The task is to locate the biaxial strain in the (110) plane at which NaLaTi2O6 (P4/mmm) reaches a density of 5.017 g/cm³, with a tolerance of 0.009 g/cm³. Calculations were done with r2SCAN in VASP. Runs are available only at -1, 0, +1 and +2 %.

Starting at +2 % yields 4.895 g/cm³. At this stage the value is too low. Given that stretching a crystal usually lowers its density, 0 % is the setting to try. It returns 5.019 g/cm³. The result meets the target (5.017 g/cm³) within tolerance. Search complete. An exact value of 5.017 g/cm³ would correspond to roughly +0.03 %, interpolated between runs.